The aim is to find the biaxial strain in the (0001) plane at which AlCuO2 (P6_3/mmc) has a maximum zone-centre phonon frequency without LO shift of 835.90 cm⁻¹, to within 2.00 cm⁻¹. Runs are made with PBEsol in the unnamed plane-wave code. Only the following settings can be run: -1.2, 0, +1.2 and +2.4 %.

Run 1 is at +2.4 %. It gives 806.71 cm⁻¹. First run: extreme setting, value too low. Only the settings on one side remain, so +1.2 % comes next. Result: 820.54 cm⁻¹.

From the last two results, a straight line meets the target at roughly -0.1 %. The run at 0 %, the closest available, gives 834.86 cm⁻¹. With this, the target 835.90 cm⁻¹ is met within the tolerance. The search is complete.